The aim was to find the biaxial strain in the (0001) plane at which the density of PdPt (R-3m) reached 17.43 g/cm³, within 0.02 g/cm³. This was determined by calculations with PBEsol in GPAW. The runs were restricted to the following settings: -3, -2, -1 and 0 %.

The search began at 0 %, where the calculation gave 16.95 g/cm³.

The value so far was too low. Since stretching a crystal usually lowers its density, the next run used -1 %, which gave 17.11 g/cm³.

A linear estimate from the last two runs gave about -3.0 %, and the calculation was therefore made at -3 %, the nearest setting, yielding 17.44 g/cm³.

The target of 17.43 g/cm³ was thereby met within the tolerance, and the search ended after three runs.